# Screening crystals that contain gallium for a target minimum direct gap

Among 15 crystals that contain gallium, one with a minimum direct gap of 1.40 eV, within 0.10 eV, is sought. Candidates are calculated one at a time with HSE06@PBE in GPAW 26.7.0. All calculations use structures relaxed earlier with r2SCAN+D3(BJ). The table gives the mean atomic mass, already known, for every candidate.

| candidate | structure | mean atomic mass (u) |
|---|---|---|
| AlGa3B2N6 | Cm | 28.5 |
| GaIn5Se6 | Cm | 93.1 |
| GaBPN | P-6m2 | 31.4 |
| Ga4Te3Se | P3m1 | 92.6 |
| GaSe | C2/m | 74.3 |
| GaS | P6_3mc | 50.9 |
| Ga8Se7S | Pm | 71.4 |
| Ga4TeSe3 | P-3m1 | 80.4 |
| GaInSeS | P6_3mc | 73.9 |
| GaInSe2 | Cm | 85.6 |
| AlGaBN3 | Cm | 24.9 |
| GaB5N6 | P-62m | 17.3 |
| GaB5P3N3 | Amm2 | 21.6 |
| GaInSeS | R3m | 73.9 |
| Ga7InSe8 | P3m1 | 77.2 |

In earlier results for crystals that contain gallium, the minimum direct gap is mostly smaller where the mean atomic mass is higher. Candidates are chosen accordingly.

The first candidate is Ga7InSe8, with a minimum direct gap of 1.52 eV. Too high, hence a higher mean atomic mass. Ga4TeSe3, at 80.4 u, gives 1.34 eV. The result is within the tolerance, and this crystal is the one sought.